To find where the density of MgHfSi2O7 (C2) comes to 4.691 g/cm³, within 0.005 g/cm³, we vary the strain along [010] under uniaxial stress and calculate each setting with MACE-MPA-0 in MACE 0.3.16. Each candidate setting must come from this list: -3, -1.5, 0, +1.5 and +3 %.

At 0 %, the calculation returns 4.742 g/cm³. So far the result is too high, and physics points the way: stretching a crystal usually lowers its density. The search therefore tries +1.5 % and obtains 4.716 g/cm³. Drawing a straight line through the two latest points puts the target near +2.9 %. At +3 %, the nearest setting we can use, the value is 4.692 g/cm³. That meets the target of 4.691 g/cm³ within the tolerance, so no further runs are needed.